### Finding a suitable change in volume per atom among point defects in crystals that contain nitrogen

Among 12 point defects in crystals that contain nitrogen, the aim was to find one with a change in volume per atom of -2.027 %, within 0.200 %. Each candidate was calculated separately with PBEsol in VASP 6.6.1. For each candidate, the distance to the site's neighbours was known from earlier calculations. The values were as follows.

```
candidate,crystal structure,defect,mean distance to neighbours (Å)
TaMoN2,P-3m1,"Mn-doped, cell of 36 atoms",2.18
Y2Sc3GaN6,P3m1,"Sr-doped, cell of 48 atoms",2.47
TiN,rock salt,"Al-doped, cell of 32 atoms",2.04
AlInBN3,Cm,5.56% Si,2.50
Al5BN6,R3,"Pb-doped, cell of 48 atoms",2.26
ScN,rock salt,"In-doped, cell of 32 atoms",2.30
Al3Ga2In3N8,Pm,12.5% C,2.05
CuSeCN,R3m,"P-doped, cell of 32 atoms",1.73
Sc2GaN3,Immm,"S-doped, cell of 30 atoms",2.43
Ca2AuN,Cmcm,"C-doped, cell of 32 atoms",2.52
ScInN2,R-3m,"Hf-doped, cell of 28 atoms",2.21
Sc6GaN7,Immm,8.33% Zr,2.22
```

Since earlier results for point defects in crystals that contain nitrogen mostly paired a larger distance to the site's neighbours with a larger change in volume per atom, this was used to decide which candidate to try.

The search began with Pb-doped Al5BN6. Its change in volume per atom came out as 2.692 %. Because the result was too high, the search turned to a smaller distance to the site's neighbours. P-doped CuSeCN, with a distance to the site's neighbours of 1.73 Å, gave -2.034 %. This matched the target of -2.027 %, and the search was stopped.